At which share of Hf replaced by Zr does the static permittivity of Hf3TiO8 (Immm) come to 50, within 1? This is determined by calculations with PBEsol in VASP 6.6.1. The search is confined to 0, 33.3, 66.7 and 100 %, since runs are possible at these settings only.

The first run, at 66.7 %, gives 63.

Too high. With one point the trend is unknown, so 0 % is tried next, giving 50. The search ends here, since the result is close enough to the target. Total: two runs.